This search runs through 10 crystals that contain scandium to find a formation energy of -1.296 eV/atom, allowing 0.100 eV/atom. Calculations with MACE-MPA-0 in MACE are done for one crystal at a time.

Values of the mean nearest-neighbour distance from earlier calculations are given below for all candidates.

| candidate | structure | mean nearest-neighbour distance (Å) |
|---|---|---|
| Sc5InN6 | P-6m2 | 2.158 |
| ScAl2Sb3 | P-6m2 | 2.856 |
| LuScO3 | R3m | 2.096 |
| Y2Sc2AlInSb6 | P2/m | 2.992 |
| Sc2NbO5 | Cmc2_1 | 2.027 |
| CuScO2 | P-6m2 | 2.105 |
| ScAgSi | P-62m | 2.688 |
| LaScSi2O7 | C2 | 1.748 |
| Sc2GaN3 | Immm | 2.178 |
| Sc2O3 | R3m | 2.069 |

Earlier results for crystals that contain scandium show that those with a larger mean nearest-neighbour distance mostly have a higher formation energy. This guides the choice. The first candidate is CuScO2. Its formation energy comes out as -2.169 eV/atom. Since the value is too low, the search moves to a larger mean nearest-neighbour distance. Sc2GaN3, with 2.178 Å, gives -1.275 eV/atom. The search is complete. This crystal is the one that was looked for.